# Screening of crystals of three elements for a target maximum zone-centre phonon frequency without LO shift

To identify a crystal with a maximum zone-centre phonon frequency without LO shift of 519.51 cm⁻¹ (tolerance 20.00 cm⁻¹) among 13 crystals of three elements, MACE-MPA-0 calculations were run in MACE 0.3.16 for one candidate at a time.

The mean atomic mass was already known for every candidate and is listed below.

\begin{tabular}{lrr}
\hline
candidate & structure & mean atomic mass (u) \\
\hline
CuPdIr4 & P4/mmm & 156.5 \\
La2PO2 & I4/mmm & 68.2 \\
TiNbSe4 & P-4m2 & 76.1 \\
TaNbC2 & C2/m & 74.5 \\
CoPt2Rh & C2/m & 138.0 \\
ScNbGa2 & Pmmm & 69.3 \\
YbZnS2 & R-3m & 75.6 \\
Nb3CN2 & R32 & 53.1 \\
HoNiSb & half-Heusler & 115.1 \\
Zr3Hf2Se10 & R-3m & 94.7 \\
Al2Co3Au3 & Fmmm & 102.7 \\
HfV3O8 & Immm & 38.3 \\
Hf2Al3Rh & R-3m & 90.1 \\
\hline
\end{tabular}

Candidates were selected using the trend found earlier for crystals of three elements: a higher mean atomic mass mostly came with a lower maximum zone-centre phonon frequency without LO shift.

For ScNbGa2, the first crystal calculated, the result was 213.54 cm⁻¹. Since the value fell short of the target, the next candidate had a lower mean atomic mass. This was HfV3O8 (38.3 u), which gave 747.35 cm⁻¹. A straight line through the last two results placed the target at a mean atomic mass of about 51.5 u. Of the remaining candidates, Nb3CN2 came closest (53.1 u) and gave 505.88 cm⁻¹. The search was concluded with Nb3CN2, which yielded 505.88 cm⁻¹ after three runs.